**Finding the share of Cu replaced by Ag at which ScHfCu2 (P4/mmm) reaches a target mean nearest-neighbour distance**

Here the share of Cu replaced by Ag is varied until the mean nearest-neighbour distance of ScHfCu2 (P4/mmm) comes to 2.847 Å, allowing 0.008 Å either way. Each run is a PBEsol calculation in the unnamed plane-wave code. Only the following settings can be run: 0, 25, 75 and 100 %.

I started at 100 %, which gives 2.914 Å. The first run used a setting at one end of the range, and its value came out too high. That leaves only the settings on one side, so the next run uses 25 %. It gives 2.781 Å. The linear estimate from the last two runs is about 62 %. The nearest setting I can use is 75 %, and it gives 2.845 Å. This result is close enough to 2.847 Å, and the search ends after three runs.